The target for HfSi3C4 (P3m1) is a mean nearest-neighbour distance of 1.926 Å, within 0.003 Å. The setting to find is the pressure, and PBE calculations in VASP 6.6.1 are used for it. Keep in mind that runs are restricted to 0, 5, 10, 15 and 20 GPa.

At 20 GPa, the result is 1.890 Å. The value so far is too low. Since pressure usually brings the atoms closer together, the next setting to try is 15 GPa. It gives 1.901 Å.

The linear estimate from the last two runs is about 3.6 GPa. The closest available setting is 5 GPa, and it gives 1.927 Å. Good enough. The search is finished.